Among 10 crystals of space group P6_3/mmc, we look for a density of 7.20 g/cm³. Anything within 0.60 g/cm³ will do. The density comes from revPBE calculations in VASP 6.6.1, done for one candidate after another. The mean atomic mass needs no new calculation. Here are the known values for all candidates.

```
candidate,mean atomic mass (u)
Hf,178
Sb,122
Cu,64
Sc,45
Re,186
Zr,91
Pd,106
Sr,88
Mn,55
W,184
```

For crystals of space group P6_3/mmc, past results show a trend. When the mean atomic mass is higher, the density is mostly higher as well. We let this guide the search.

The first candidate is Hf. Its density comes out at 12.87 g/cm³. Since the value exceeds the target, the next candidate should have a lower mean atomic mass. This is Sb, at 122 u, which yields 7.27 g/cm³. That is our crystal. In total we made two runs.